**Finding the right share of Ge replaced by C for a chosen transverse speed of sound in SiGe (zinc blende)**

Calculations with PBEsol, run in VASP, are used here to find the share of Ge replaced by C that brings the transverse speed of sound of SiGe (zinc blende) to 3.84 km/s within 0.08 km/s. Not every setting is open to calculation. Runs can be carried out at 0, 25, 75 and 100 % only.

At 75 %, the starting point, the result is 5.44 km/s.
That is too high, and one run does not show which way to go, so a second run is made at 25 %. It gives 4.04 km/s.
The direction was right but the distance was not, so 0 % comes next, with a result of 3.83 km/s.
With that, the target of 3.84 km/s is met within the tolerance after three runs.